We look for the biaxial strain in the (010) plane that brings the volume per atom of BN (Fmm2) to 9.10 Å³, allowing a tolerance of 0.02 Å³. The calculations use rev-vdW-DF2 in Quantum ESPRESSO 7.5. Calculations are available only at -1, -0.5, 0, +0.5 and +1 %, so the answer has to be one of these settings.

The search opens with a run at 0 %, which gives 9.01 Å³. +0.5 % is the next choice: the value is too low, and stretching a crystal usually gives it more volume. It yields 9.11 Å³. This is within the tolerance, so the search ends here.